### Finding the biaxial strain in the (001) plane that gives HfSn3O8 (C222) a target minimum direct gap

This page tracks a search for the biaxial strain in the (001) plane that brings the minimum direct gap of HfSn3O8 (C222) to 2.58 eV within 0.01 eV, with each run done in VASP 6.6.1 at the PBEsol level. Only the settings -2.25, -1.5, -0.75 and 0 % are available for runs, so the search is limited to these.

A first run at 0 % comes out at 2.48 eV. The first run used the setting at the very end of the range, and its result came out too low. That leaves only the settings on one side of it, so the next run used −0.75 %, which gave 2.53 eV.

A straight line through the last two runs reaches the target at about −1.50 %. The nearest available setting is −1.5 %, and it gives 2.58 eV. This meets the tolerance, and the search is finished.